Which of 9 crystals of space group Amm2 has a longitudinal speed of sound of 7.3 km/s, within 0.2 km/s? To answer this, we calculate the longitudinal speed of sound of one candidate after another with PBEsol in VASP.

We begin from the values of mean nearest-neighbour distance found in earlier calculations, which are given for each candidate in the table.

| candidate | mean nearest-neighbour distance (Å) |
|---|---|
| Al4Sb3P | 2.528 |
| B4SbP3 | 1.987 |
| CaZn3O4 | 1.982 |
| Al2In2SbAs3 | 2.543 |
| KNaTa2O6 | 2.140 |
| Al2In2SbAs2P | 2.504 |
| Al4Sb3As | 2.574 |
| B4BiP3 | 1.994 |
| B4AsP3 | 1.966 |

For crystals of space group Amm2, earlier results indicate that the longitudinal speed of sound is mostly lower where the mean nearest-neighbour distance is larger. The choice of candidate is guided accordingly.

We begin with Al4Sb3P, for which the calculation gives 5.1 km/s. The result falls short of the target. We therefore turn to KNaTa2O6, whose mean nearest-neighbour distance is smaller at 2.140 Å, and obtain 7.3 km/s. This crystal is therefore the one sought, and the search ends here.